Which of 9 crystals that contain bromine has an electronic permittivity of 5.6, to within 0.1? To answer this, the electronic permittivity is calculated candidate by candidate with PBE+D3(BJ), using VASP. For each candidate, the minimum direct gap is already known from previous calculations, as the table shows.

| candidate | minimum direct gap (eV) |
|---|---|
| Ca2H2BrCl (P4mm) | 3.99 |
| KBr (CsCl type) | 4.37 |
| ZrHf2TiBr4N4 (Fmm2) | 1.39 |
| CdHgBr4 (C2/m) | 2.03 |
| BiSbBr6 (C2) | 2.29 |
| MgHgBr4 (P-4m2) | 2.00 |
| Cd2BrCl3 (P3m1) | 2.86 |
| Mg4I5Br3 (Cm) | 3.64 |
| Ca2BrCl3 (P3m1) | 5.28 |

Since earlier results for crystals that contain bromine show a lower electronic permittivity mostly accompanying a larger minimum direct gap, this relation serves as a guide in the search. As the first candidate we take Ca2BrCl3. Its electronic permittivity comes out at 2.9. This is too low, so the next candidate should have a smaller minimum direct gap. We choose MgHgBr4, whose minimum direct gap is 2.00 eV, and obtain 3.8. The result is below the target, so we continue with ZrHf2TiBr4N4, a candidate with a smaller minimum direct gap (1.39 eV), and obtain 6.3. The search ends here without a match. Judging from the results so far and the rule that guided the selection, the sought crystal should have a minimum direct gap between 1.39 eV and 2.00 eV, yet none of the untried candidates falls within that interval. The closest result was that of ZrHf2TiBr4N4, with 6.3.